# A search for a target phonon-limited electron mobility at 300 K in the strained plane of NaInO2 (R-3m) by adjusting the biaxial strain in the (0001) plane

Calculations with PBEsol in Quantum ESPRESSO are used to find the biaxial strain in the (0001) plane at which NaInO2 (R-3m) has a phonon-limited electron mobility at 300 K in the strained plane of 205.0 cm²/(V s), to within 0.2 cm²/(V s). Mobilities combine HSE06 bands (VASP) with GGA electron–phonon couplings (Quantum ESPRESSO). The choice is limited to 0, +1.2, +2.4 and +3.6 %, because runs were possible only at these settings.

We start at 0 %, which gives 205.5 cm²/(V s). With the first run at the limit of the range and its value too high, only the settings on the far side were left to try. +2.4 % came next and gave 197.1 cm²/(V s). Between 0 % and +2.4 % the result passes the target, and a run at +1.2 % within this range gives 205.1 cm²/(V s). This meets the target within the tolerance, which ended the search. Exactly 205.0 cm²/(V s) would lie at about +1.21 %, based on interpolation between the runs.